The target is a lattice parameter c of 5.7852 Å for CrInFeCu (P4mm), within 0.0090 Å. We calculate with PBEsol in VASP to locate the pressure that gives it. Runs are available at 0, 2, 4 and 8 GPa and at no other setting.

The first run, at 8 GPa, gives 5.6157 Å. The value so far is too low. Since pressure usually shortens the lattice parameters, the search moves to 4 GPa, which gives 5.6885 Å. Drawing a straight line through the last two results places the target near -1.3 GPa. We take 0 GPa, the nearest setting we can use, and obtain 5.7914 Å. That meets the target of 5.7852 Å within the tolerance, and the search stops after three runs.